## Selecting a crystal from the crystals that contain silver by its electronic permittivity

To find a crystal among 12 crystals that contain silver with an electronic permittivity of 2.979 (within 0.100), candidates were calculated one after another at the PBEsol level using Quantum ESPRESSO 7.5.

Earlier calculations provide the band gap for every candidate, as summarized below.

| candidate | structure | band gap (eV) |
|---|---|---|
| AgHF2 | R-3m | 1.440 |
| AgCl | Cmcm | 0.331 |
| Cs2LiAgCl4 | P4mm | 2.530 |
| Cs2AgSbCl6 | Fm-3m | 1.119 |
| AgCl | rock salt | 0.723 |
| Cs2AgSbF6 | Fm-3m | 2.195 |
| KAg2PS4 | I-42m | 1.168 |
| KAgO2 | Cmcm | 1.055 |
| Cs2AlAgF6 | Fm-3m | 3.358 |
| Ag2PtF6 | P-3m1 | 1.733 |
| Cs2AgAsCl6 | Fm-3m | 1.036 |
| TaAgO3 | R-3c | 1.772 |

Since earlier results for crystals that contain silver show that a larger band gap mostly goes with a lower electronic permittivity, the candidates are chosen with this in mind.

We began with Cs2AgSbF6, whose electronic permittivity comes out as 3.209.

As the result is too high, Cs2LiAgCl4 was taken next because of its larger band gap, 2.530 eV, and it gives 3.039.

Since this lies within the tolerance, this crystal is the one that was looked for, and two runs were needed in all.